Here the goal is a minimum direct gap of 1.23 eV for BiCl3 (ReO3 type), to within 0.02 eV, by adjusting the biaxial strain in the (001) plane. I did the calculations with HSEsol in VASP. I took the crystal structures from an earlier relaxation with PBEsol and did not relax them again. Runs are only possible at -2, -1, 0, +1 and +2 %, so I'll stick to those.

My first run was at 0 %, which gives 1.55 eV. This is above the target, but one run isn't enough to know where to go, so the second run was at +1 %, giving 1.58 eV. That step went the wrong way, so I tried -2 %, on the other side. It gives 1.24 eV. Since this is within the tolerance, I ended the search here.